Goal: find which of 10 crystals of space group I-4m2 has a formation energy of -1.48 eV/atom, within 0.07 eV/atom. Candidates are calculated one at a time with vdW-DF-cx in SIESTA. Known mean atomic masses of the candidates:

| candidate | mean atomic mass (u) |
|---|---|
| Y2AsPO8 | 34.3 |
| Ga3In2Sb5 | 104.8 |
| Y2AsPS8 | 45.0 |
| SnBN2Cl | 38.6 |
| Ge2Pb3C | 129.8 |
| Y2AsPSe8 | 76.3 |
| La2H2C | 58.4 |
| Si3Ge2C | 40.3 |
| HfBN2Cl | 50.6 |
| GeBiSbSe4 | 102.8 |

In earlier results for crystals of space group I-4m2, the formation energy is mostly higher where the mean atomic mass is higher. This is used to pick candidates.

Y2AsPSe8 comes first and gives -0.70 eV/atom.

Too high. We move to a lower mean atomic mass and take HfBN2Cl (50.6 u), which gives -1.46 eV/atom.

This crystal fits the target within tolerance, so the search stops here.